At what biaxial strain in the (0001) plane does the basal-plane lattice thermal conductivity at 300 K of GeC (wurtzite) reach 242.9 W/(m K), within 4.0 W/(m K)? Calculations with PET-OMAD-S+D3(BJ) in UPET answer this. No setting other than -1, 0, +1 and +2 % is open for a run.

At 0 %, the first result is 271.9 W/(m K). This is too high. One run does not show which way to go, so a second run is made at +1 %. It gives 240.8 W/(m K). This is within the tolerance of the target. The search ends.